Crystals of space group P-43m: search for a set effective electron mass

The target was an effective electron mass of 0.5 mₑ, within 0.1 mₑ, among 9 crystals of space group P-43m. Each candidate was calculated separately with GLLB-SC in GPAW. The crystal structures had been relaxed beforehand with r2SCAN. Earlier calculations had already given the band gap of every candidate. These values were as follows.

| candidate | band gap (eV) |
|---|---|
| Cu4ICl3 | 2.32 |
| GaB3N4 | 5.88 |
| Cu4I3Cl | 2.40 |
| Be4TeSe3 | 3.41 |
| Sc3AlN4 | 4.65 |
| Zr3SiO8 | 7.01 |
| Mg4TeSe3 | 4.27 |
| Mg3ZnSe4 | 3.96 |
| Zn4TeSe3 | 1.91 |

Since earlier results for crystals of space group P-43m had mostly paired a larger band gap with a larger effective electron mass, this relation was used to pick the next candidate.

The first candidate, Cu4I3Cl, gave an effective electron mass of 0.2 mₑ. Since the value was below the target, the search moved to a larger band gap with Mg3ZnSe4, at 3.96 eV, which gave 0.2 mₑ. This was too low, so a crystal with a larger band gap came next: Mg4TeSe3, with 4.27 eV. It gave 0.3 mₑ. A straight line through the last two results put the target at a band gap of about 4.89 eV. Of the remaining candidates, Sc3AlN4 (4.65 eV) came nearest and gave 0.4 mₑ. This crystal met the tolerance, and the search stopped after four runs.